The task is to pick out, among 12 sheets that contain oxygen, one with an ionisation energy of 7.61 eV, within 0.20 eV. Each candidate is calculated in turn with r2SCAN+rVV10 in the unnamed plane-wave code.

Previous calculations supply the starting point here, namely the mean nearest-neighbour distance of each candidate:

| candidate | form | mean nearest-neighbour distance (Å) |
|---|---|---|
| Cr2InFeI4O4 | single layer | 2.260 |
| Tl2O | single layer | 2.523 |
| ZnPb2O3 | single layer | 2.146 |
| MgTiO3 | single layer | 1.908 |
| PbSeO3 | single layer | 1.819 |
| HgSO4 | single layer | 1.586 |
| WMoO6 | 2 layers | 1.767 |
| SnO | 4 layers | 2.113 |
| MoO3 | 3 layers | 1.755 |
| V2O5 | 2 layers | 1.684 |
| CrClO | 3 layers | 2.088 |
| CoMoTeO6 | single layer | 1.846 |

Past results for sheets that contain oxygen suggest that a larger mean nearest-neighbour distance mostly comes with a lower ionisation energy. The search leans on that tendency when picking candidates. For PbSeO3, the first crystal tried, the result is 6.18 eV. Since the value is below the target, the search moves to a crystal with a smaller mean nearest-neighbour distance, namely HgSO4 (1.586 Å), which gives 7.65 eV. With that, the target of 7.61 eV is met within the tolerance, and the search has found its crystal after two runs.